The aim is to find, among 13 crystals that contain aluminium, a crystal whose effective electron mass is 0.220 mₑ within 0.020 mₑ. Each candidate is calculated in turn with AM05 in SIESTA.

Earlier calculations supply the band gap for all candidates, which are listed here.

```
candidate	structure	band gap (eV)
Al2In3P5	I-4m2	1.3
AlIn2Cu3O6	C2/m	0.6
Al6Cd4SO12	I-43m	2.9
AlCd2CuTe4	I-42m	0.9
Al5AsP4	R3m	1.3
Mg4Al6SO12	I-43m	4.1
YAlN2	P4/mmm	0.4
ScAlO3	C2/m	4.2
AlN	wurtzite	4.2
AlGaIn2O6	R3	1.9
Al2In3N5	I-4m2	0.6
AlGaIn2N4	I-4	1.1
AlGa2InO6	Cm	2.1
```

Earlier results for crystals that contain aluminium show that those with a larger band gap mostly have a larger effective electron mass, and this guides the choice.

AlGa2InO6 comes first. Its effective electron mass is 0.245 mₑ.

Since the value is too high, AlGaIn2O6 follows, with its smaller band gap of 1.9 eV. The result is 0.212 mₑ.

This crystal meets the target within the tolerance, which ends the search.